## Finding the pressure that gives InGaZnO4 (R3m) a specified density

The task is to find the pressure at which the density of InGaZnO4 (R3m) reaches 6.48 g/cm³, within 0.02 g/cm³. This is answered by calculations with PBE in the unnamed plane-wave code. A run may be performed at each of the settings 0, 0.9, 2.1 and 9 GPa, but at no other setting.

The search begins at 0 GPa, where the result is 6.14 g/cm³.

With the value too low, the choice of the next setting follows from physics: pressure raises the density. The run at 2.1 GPa gives 6.22 g/cm³.

Drawing a straight line through the last two points puts the target near 8.93 GPa. The next run is therefore made at 9 GPa, the nearest available setting, and gives 6.47 g/cm³.

The result agrees with the target of 6.48 g/cm³ within the tolerance, so the search is complete after three runs.